The biaxial strain in the (0001) plane that gives Al2Ga2InN5 (R3m) a chosen band gap

The target is a band gap of 1.457 eV for Al2Ga2InN5 (R3m), within 0.020 eV. The setting to vary is biaxial strain in the (0001) plane. Each run uses LDA in VASP 6.6.1. The settings at which a calculation may be performed are restricted to -2, -1, 0, +1 and +2 %.

The search begins at 0 %. There the value is 1.751 eV. The value is too high. With one run, the direction is open. A second run at −2 % yields 1.812 eV. The last step went the wrong way. So the next run is on the other side, at +1 %. It gives 1.606 eV. A straight line through the last two runs reaches the target at about +3.2 %. The nearest available setting is +2 %. It gives 1.457 eV. This result is within the tolerance. In total the search used four runs.